The task is to find, among 15 crystals of three elements, one with an electronic permittivity of 4.876 within 0.300. Each candidate is calculated in turn with PBEsol in the unnamed plane-wave code. From earlier calculations, the candidates have the band gaps shown in the table.

```
candidate	structure	band gap (eV)
Ga2BP3	Cmc2_1	1.0
ScInO3	R3c	2.8
Al3As2P	Imm2	1.3
Hf3Si3N8	R3	2.7
CaTiF6	Fm-3m	4.9
GeSnO4	P6_3mc	2.0
ZrTiO4	I4_1md	2.4
LiH2N	Fddd	3.2
ZrSnO3	P4mm	1.3
LuTaO4	P2/c	4.1
Ga6PN5	P31m	1.3
Mg4Te3S	Cm	1.8
AgBSe2	I-42d	1.6
TaAgO3	cubic perovskite	1.6
Si2SnC3	Cmc2_1	2.4
```

Since earlier results for crystals of three elements mostly pair a larger band gap with a lower electronic permittivity, this trend directs the search.

Candidate one, LiH2N, has an electronic permittivity of 2.822. Since the value is too low, the search moves to a smaller band gap. The choice is Si2SnC3 (2.4 eV), which gives 8.238. From the last two results, a linear estimate points to a band gap of about 2.9 eV. Of the remaining crystals, ScInO3, at 2.8 eV, is nearest. It gives 4.832. This is the crystal that was looked for, so the search ends here.